The shear strain between [110] and [001] is sought at which the Fermi velocity of Ta (bcc) comes to 5.79 ×10⁵ m/s, within 0.01 ×10⁵ m/s. The Fermi velocity is calculated with PBE in Elk 10.4.9. Given: calculations can be carried out at 0, +1.12, +2.25 and +3.38 % and at no intermediate or further setting.

Run 1 (+2.25 %): 5.83 ×10⁵ m/s. The value is too high. One run does not give the direction, so a second run follows at 0 %: 5.87 ×10⁵ m/s.

Going the other way, to +3.38 %: 5.79 ×10⁵ m/s. The result lies within the tolerance around the target 5.79 ×10⁵ m/s. The search stops after three runs.